## Finding the share of Ge replaced by Sn at which Ge (diamond) reaches a set density

Question: which share of Ge replaced by Sn gives Ge (diamond) a density of 5.24 g/cm³, within 0.02 g/cm³? It is answered by runs with PBE in VASP 6.6.1. The setting must be one of 0, 37.5, 50, 75 and 100 %, as no other runs are possible.

Starting at 100 %, the result is 5.36 g/cm³. At the outermost setting the value was already too high. The remaining settings therefore all lie on one side, and 75 % comes next, giving 5.34 g/cm³.

Since the last step helped but fell short, 37.5 % comes next. It gives 5.25 g/cm³. This is within the tolerance, so the search ends here.